This search targets a band gap of 0.701 eV, within 0.040 eV, for AgInTe2 (I-42d), varying the share of In replaced by Al. All runs use PBE in VASP 6.6.1. Runs can be performed at 25, 50, 75 and 100 %, and at no other setting.

At 50 %, the first run yields 0.521 eV. The value is too low. One run does not indicate the direction, so a second run follows at 100 %, giving 1.038 eV. From a straight line through the two latest runs, the target lies at about 67 %. The nearest setting available is 75 %. It gives 0.727 eV. The result agrees with the target of 0.701 eV within the tolerance, so no further runs were made.